# On the choice of shear strain between [11-20] and [0001] that gives Si3N4 (P31c) a desired minimum direct gap

For Si3N4 (P31c), the aim is to find the shear strain between [11-20] and [0001] at which the minimum direct gap comes to 4.57 eV within 0.01 eV. Calculations with PBE, carried out in SIESTA, settle the matter. The calculations, however, can be carried out only at the settings 0, +1.5, +3 and +4.5 %, and the answer must therefore be sought among these values.

At 0 %, the starting point, the result is 4.65 eV. The search began at an end of the available settings, where the result proved too high. With every remaining option on the opposite side, the natural next step was +1.5 %, and it produced 4.63 eV. The last step went the right way but not far enough, so the next run goes further, to +3 %. It gives 4.60 eV. Taking the last two results as lying on a straight line gives an estimate of about +4.5 % for the target. The closest setting available is +4.5 %, where the calculation gives 4.57 eV. This meets the target 4.57 eV within the tolerance, which concludes the search after four runs.